Target: a band gap of 0.52 eV, within 0.10 eV, among 12 crystals of four elements. Each candidate is calculated separately with LDA in CP2K. The calculations used structures previously relaxed with PBEsol.

For all candidates the mean atomic mass is available in advance, as listed below.

```
candidate    structure  mean atomic mass (u)
Ge2PbTe2Se          P1                114.44
Al2In2AsN3          Cm                 50.07
Sc3Al2GaN6        C2/m                 28.55
Ni2CuAg3Sn2         Pm                 92.75
Cu4BiSb3S8          Pm                 67.81
Al3Ga2BN6         P31m                 26.27
MgZnAl4O8        F-43m                 23.26
CdFeNiPb          P4mm                108.54
Fe6Si3GeSn2      P-6m2                 60.78
LaSc5GaN7           Cm                 37.96
AlBAsN             R3m                 31.68
KLaZr2O6        P4/mmm                 45.64
```

In earlier results for crystals of four elements, mean atomic mass and band gap mostly move in opposite directions, with a higher mean atomic mass corresponding to a smaller band gap. Candidates are chosen accordingly. The search begins with Al3Ga2BN6, for which the calculated band gap is 3.42 eV. The value is above the target. The next candidate, Ni2CuAg3Sn2, has a higher mean atomic mass (92.75 u) and gives 0.00 eV. The value is below the target. The next candidate, Cu4BiSb3S8, has a lower mean atomic mass (67.81 u) and gives 0.46 eV. This meets the target within the tolerance, and the search among the crystals ends here.